We look for the share of O replaced by S that gives LuYO3 (R32) a density of 7.2 g/cm³, within 0.1 g/cm³. Each run is a PBE calculation in VASP. Runs were possible at a fixed set of settings only. These were 0, 16.7, 50, 83.3 and 100 %.

At 100 %, the calculation gives 4.8 g/cm³. A value that is too low at an end of the range leaves just one direction to go. So the search moves to 83.3 %. This run gives 5.2 g/cm³. Right direction, too small a step. At 50 %, further on, the result is 5.5 g/cm³. The value moved toward the target but stopped short. The next run, at 16.7 %, gives 6.6 g/cm³. That step went the right way but not far enough. So we go on to 0 %. It gives 7.2 g/cm³. That is within the tolerance, and the search ends.